Biaxial strain in the (0001) plane and the density of states near the Fermi level of CuRh (WC type)

This search looked for the biaxial strain in the (0001) plane that brought the density of states near the Fermi level of CuRh (WC type) to 1.540 states/eV per atom, within 0.008 states/eV per atom, using PBEsol calculations in FLEUR MaX-R8.1. The settings open to the runs were limited to -1, 0, +1 and +2 %.

At +1 %, the first result was 1.495 states/eV per atom. The value fell short of the target, and one run alone gave no direction. A run at 0 % followed and gave 1.434 states/eV per atom. The straight line through the two latest points met the target at about +1.7 %. At +2 %, the nearest available setting, the result was 1.541 states/eV per atom. The result matched the target of 1.540 states/eV per atom within the tolerance, and no further runs were made.

All runs described above are listed below in the order in which they were carried out.

```json
[
  {"strain (%)": 1, "DOS within 0.2 eV of the Fermi level (states/eV per atom)": 1.495},
  {"strain (%)": 0, "DOS within 0.2 eV of the Fermi level (states/eV per atom)": 1.434},
  {"strain (%)": 2, "DOS within 0.2 eV of the Fermi level (states/eV per atom)": 1.541}
]
```